## Finding the pressure that gives ZrO2 (P4_2/nmc) a chosen density

In this search, the setting that changes is the pressure, and the goal is a density of 6.25 g/cm³ for ZrO2 (P4_2/nmc), within 0.03 g/cm³. All runs use r2SCAN in the unnamed plane-wave code. Only the following settings can be computed: -2, -1, 0, 0.9, 2.1, 4.5, 9, 15 and 22.5 GPa.

Starting at 0 GPa, the calculation returns 6.04 g/cm³.

It is known that pressure raises the density. Because the result obtained so far is too low, the next run uses 2.1 GPa, and it yields 6.10 g/cm³.

A linear estimate from the last two runs puts the target near 7.35 GPa. The nearest setting we can use is 9 GPa, and it yields 6.31 g/cm³.

With the target caught between 2.1 GPa and 9 GPa, a run at 4.5 GPa comes next. The result is 6.18 g/cm³.

The target of 6.25 g/cm³ lies between the results for 4.5 GPa and 9 GPa, two neighbouring settings, but neither of them comes within the tolerance. The closer of the two is 9 GPa, with 6.31 g/cm³. A straight line drawn between the two results would reach the target at about 6.92 GPa.